## Searching crystals that contain phosphorus for a given effective electron mass

There are 14 crystals that contain phosphorus to choose from, and the goal is an effective electron mass of 0.538 mₑ within 0.020 mₑ. Candidates are calculated in turn with LDA in GPAW 26.7.0. All geometries come from an earlier relaxation with PBEsol.

Here is the band gap of each candidate, taken from earlier calculations:

```
candidate	structure	band gap (eV)
B2PN	P-4m2	0.4
CsPTeH2O3	Cm	2.5
Al2Ga3InP6	P-4m2	1.3
B4Sb2AsP	I-42m	0.7
Al8As5P3	Pm	1.2
Ga7As3P4	R3	1.1
P2O5	Fdd2	5.3
Al12BiSb4AsP6	Cm	0.4
NaLiAsPN4	I-4	3.9
Ga2In2AsP3	Amm2	0.5
AlIn4As2P3	Cm	0.5
Ga3InP4	Cm	1.1
VIn2PO8	Amm2	2.7
Rb4HgP2	R-3m	0.6
```

Earlier results for crystals that contain phosphorus show that those with a larger band gap mostly have a larger effective electron mass. That guides the choice of the next candidate.

1. The first candidate is Ga2In2AsP3, with an effective electron mass of 0.048 mₑ.
2. That is too low, so the next pick has a larger band gap: P2O5, with 5.3 eV. It gives 0.602 mₑ.
3. The result is above the target, so I moved to a crystal with a smaller band gap, namely VIn2PO8 at 2.7 eV. It gives 0.526 mₑ.

VIn2PO8 meets the target of 0.538 mₑ with 0.526 mₑ, after three runs.